We searched 11 crystals of three elements for a band gap of 2.037 eV (tolerance 0.200 eV), calculating one candidate after another with LDA in Quantum ESPRESSO. All structures were relaxed with PBE before these calculations.

The table lists the known mean atomic mass of every candidate.

```
candidate        mean atomic mass (u)
TaVO4 (Cmmm)                    49.31
K8SeS3 (Pm-3m)                  40.66
Si3Ge3N8 (Imm2)                 29.59
AlNiCu (Imm2)                   49.74
MgCoO2 (P3m1)                   28.81
CrMoC2 (P4/mmm)                 42.99
LiScF4 (R-3m)                   21.31
GaAlN2 (Pmn2_1)                 31.18
Sc3InN4 (Cmmm)                  38.21
BaCaF4 (R-3m)                   42.23
VMoN2 (P-3m1)                   43.73
```

Going by earlier results for crystals of three elements, candidates with a higher mean atomic mass should mostly have a smaller band gap, so the choice is made on that basis.

Starting with LiScF4, we obtain 5.828 eV. The value is too high, so the next candidate, K8SeS3, has a higher mean atomic mass (40.66 u). It yields 1.982 eV. So K8SeS3 is the answer, at 1.982 eV, found in two runs.